Adjustment of biaxial strain in the (001) plane to set the density of TaNbP2 (Imm2)

Sought: the biaxial strain in the (001) plane that gives TaNbP2 (Imm2) a density of 8.70 g/cm³ ± 0.01 g/cm³. Method: PBEsol. Program: GPAW 26.7.0. Calculations are available only at 0, +1, +2 and +3 %.

An initial calculation at 0 % gives 8.98 g/cm³.
It is known that stretching a crystal usually lowers its density. As the value so far is too high, the search continued with +2 %. The result was 8.79 g/cm³.
A straight line through the last two runs reaches the target at about +2.9 %. The nearest available setting is +3 %, which gives 8.70 g/cm³.
This is within the tolerance of the target, and the search ends.

Runs are tabulated below in the sequence in which they were performed.

```json
[
  {"strain (%)": 0, "density (g/cm³)": 8.98},
  {"strain (%)": 2, "density (g/cm³)": 8.79},
  {"strain (%)": 3, "density (g/cm³)": 8.70}
]
```